### Identification of a crystal with a target effective hole mass among crystals of three elements

For a set of 12 crystals of three elements, a candidate with an effective hole mass of 0.5 mₑ, within 0.1 mₑ, was sought. The calculations were performed with PySCF 2.15.1 and LDA, one candidate at a time. The structures used here were obtained from a preceding relaxation with rev-vdW-DF2.

The band gap of each candidate, as known from earlier calculations, is listed in the following table.

| candidate | band gap (eV) |
|---|---|
| W2TeSe3 (Pmn2_1) | 0.82 |
| CdSnCl4 (C2/m) | 2.70 |
| GeBi4Te7 (P-3m1) | 0.36 |
| W2Te3Se (P-3m1) | 0.56 |
| LiPO2 (P4mm) | 0.39 |
| Ge3Sn5O8 (Cm) | 1.30 |
| BaSnCl4 (R-3m) | 3.48 |
| W3TeS5 (Cm) | 0.79 |
| Sc2Ge2Te5 (P-3m1) | 0.43 |
| PtBrCl (Cc) | 0.36 |
| W3Te5S (Cm) | 0.77 |
| WMoS4 (P-6m2) | 0.87 |

Among crystals of three elements, a larger band gap has been found in earlier results to go mostly with a larger effective hole mass, and the selection was guided accordingly.

1. The search was started with CdSnCl4, giving 1.6 mₑ.
2. The result lay above the target. Accordingly, a candidate with a smaller band gap was selected, namely W3Te5S (0.77 eV), which gave 1.1 mₑ.
3. As the value was too high, GeBi4Te7 was taken next because of its smaller band gap of 0.36 eV. A value of 0.1 mₑ was obtained.
4. Fitting a straight line to the last two results pointed to a band gap of about 0.52 eV. Next was W2Te3Se, with 0.56 eV, the nearest available. Result: 0.6 mₑ.

This crystal is therefore the one that was sought, and the search was ended.